### Finding a crystal with a given band gap among crystals that contain indium

Among 11 crystals that contain indium, we looked for a band gap of 0.52 eV, within 0.07 eV. The band gap was computed with PBEsol in Quantum ESPRESSO for one candidate at a time. We took the structures from earlier relaxations with r2SCAN. The table gives the mean atomic mass, known beforehand for all candidates.

| candidate | structure | mean atomic mass (u) |
|---|---|---|
| NbInAg2O5 | P4mm | 55.94 |
| Al4In2As3P3 | Cm | 54.60 |
| In2TeS | R-3m | 97.32 |
| InBr | Cmcm | 97.36 |
| AlGaIn8Sb10 | Cm | 111.64 |
| AlGa5In2As8 | Cm | 75.29 |
| AlIn2BSb4 | Pmm2 | 94.31 |
| AlInAg2Te4 | I-4 | 108.49 |
| Al3InO6 | Pm | 29.18 |
| InP | wurtzite | 72.90 |
| Al2InN3 | Cmc2_1 | 35.13 |

We guided the choice by a trend seen in earlier results for crystals that contain indium. Those with a higher mean atomic mass mostly show a smaller band gap.

The first calculation, for AlIn2BSb4, gives 0.00 eV.

To raise the result, we chose AlGa5In2As8, whose mean atomic mass is lower (75.29 u). This gives 0.19 eV.

A straight line through the last two results points to a mean atomic mass near 42.26 u. The nearest candidate left is Al2InN3 (35.13 u), and it gives 2.24 eV.

A linear estimate places the target near a mean atomic mass of 68.83 u. The closest remaining candidate is InP, with 72.90 u, which gives 0.56 eV.

This is the crystal that was sought.